The band gap of ScInN2 (P4/mmm) as a function of pressure

For ScInN2 (P4/mmm), the band gap depends on the pressure. We look for the setting that gives 0.47 eV, within 0.01 eV, using PBE in Quantum ESPRESSO. Not every setting can be computed. The runs are limited to 0, 1.5, 3 and 4.5 GPa.

The first run, at 0 GPa, gives 0.41 eV. The opening run, at one extreme of the settings, fell short of the target. Because of this, only settings on one side are left. We try 1.5 GPa next and obtain 0.47 eV. We are now within the tolerance, and the search is complete.